**Which of the crystals of four elements has the wanted Debye temperature?**

Here the question is which of 10 crystals of four elements reaches a Debye temperature of 329.0 K, within 20.0 K. The candidates are calculated with r2SCAN in VASP 6.6.1, one at a time. For each candidate, the mean nearest-neighbour distance is known from earlier calculations:

| candidate | structure | mean nearest-neighbour distance (Å) |
|---|---|---|
| Al3GaSbAs3 | R3m | 2.49 |
| ZrSiCN | P4/mmm | 2.17 |
| Cd2HgTeS2 | P3m1 | 2.60 |
| Al2In2BiAs3 | Pm | 2.53 |
| Al4GaSb2As3 | I-4m2 | 2.53 |
| ScAlGa2O6 | R3 | 1.93 |
| Ga4SeC2S | I-4 | 2.11 |
| Mg2ScCuS4 | I-42m | 2.38 |
| CsSn2AsBr2 | P-6m2 | 3.18 |
| AlIn3SbP3 | Amm2 | 2.50 |

The choice is guided by earlier results for crystals of four elements. In these, a larger mean nearest-neighbour distance mostly comes with a lower Debye temperature.

Our first choice is Al3GaSbAs3, and its Debye temperature turns out to be 356.9 K. Too high. Al4GaSb2As3, with a larger mean nearest-neighbour distance of 2.53 Å, comes next. It yields 344.9 K. Since the result lies within the tolerance of the target, this is the crystal we were searching for.